### Density of Si2SnO6 (C2) as a function of biaxial strain in the (010) plane

This search looks for the biaxial strain in the (010) plane that gives Si2SnO6 (C2) a density of 3.22 g/cm³, with a tolerance of 0.01 g/cm³. All runs use MACE-MPA-0 in MACE 0.3.16. Runs are available only at -2.4, -1.2, 0, +1.2 and +2.4 %.

Starting at 0 % gives a value of 3.36 g/cm³.

It is known that stretching a crystal usually lowers its density. The value so far being too high, +2.4 % was chosen next and gave 3.22 g/cm³. The value is close enough to the target, so no further run is needed. The search took two runs.